This entry tracks a search over pressure for ZrHfSnS6 (P3m1). The target is a density of 5.15 g/cm³ within 0.03 g/cm³, and each run uses PBE in VASP. Available settings for the runs: 0, 2, 4, 6 and 8 GPa, and no others.

First run at 0 GPa: 4.91 g/cm³. With the value too low and the fact that pressure raises the density, 4 GPa is the next setting to run. It yields 5.17 g/cm³.

That is within tolerance, so the search stops here. For the record, interpolating between the runs puts exactly 5.15 g/cm³ near 3.69 GPa.